The aim is to find which of 11 crystals of three elements has a formation energy of -2.0828 eV/atom to within 0.1000 eV/atom. Candidates are taken one at a time and calculated with SevenNet-0 in SevenNet. We start from the known mean atomic mass of each candidate, listed here.

```json
[
  {"candidate": "LuGaIn2", "structure": "P4/mmm", "mean atomic mass (u)": 118.6},
  {"candidate": "TaSbO5", "structure": "Cmcm", "mean atomic mass (u)": 54.7},
  {"candidate": "NaBiTe2", "structure": "R-3m", "mean atomic mass (u)": 121.8},
  {"candidate": "HfTi3O8", "structure": "P-4m2", "mean atomic mass (u)": 37.5},
  {"candidate": "AgSbF4", "structure": "R-3m", "mean atomic mass (u)": 50.9},
  {"candidate": "Mg6CdO7", "structure": "I4/mmm", "mean atomic mass (u)": 26.4},
  {"candidate": "HfSn3O8", "structure": "Cmmm", "mean atomic mass (u)": 55.2},
  {"candidate": "Pd2BiSb", "structure": "P-6m2", "mean atomic mass (u)": 135.9},
  {"candidate": "SiGe8Sn", "structure": "Cm", "mean atomic mass (u)": 72.8},
  {"candidate": "Zn3Ni4Si3", "structure": "Pm", "mean atomic mass (u)": 51.5},
  {"candidate": "CuAg2Sn", "structure": "Heusler", "mean atomic mass (u)": 99.5}
]
```

Earlier results suggest a useful rule for crystals of three elements: those with a higher mean atomic mass mostly have a higher formation energy. The search followed this rule.

For SiGe8Sn, the first candidate, the calculated formation energy is 0.0139 eV/atom. The result is above the target. We therefore pick Mg6CdO7, whose mean atomic mass is lower at 26.4 u, and obtain -2.4315 eV/atom. A linear estimate from the last two results gives a mean atomic mass of about 33.0 u. The closest remaining candidate is HfTi3O8, at 37.5 u. It gives -3.0769 eV/atom. Here the result for HfTi3O8 went against the trend in mean atomic mass, moving away from the target. We take this into account and continue. To bring the value up, we take HfSn3O8, which has a higher mean atomic mass (55.2 u). This gives -2.1482 eV/atom. This crystal is the one the search was after. Finding it took four runs in total.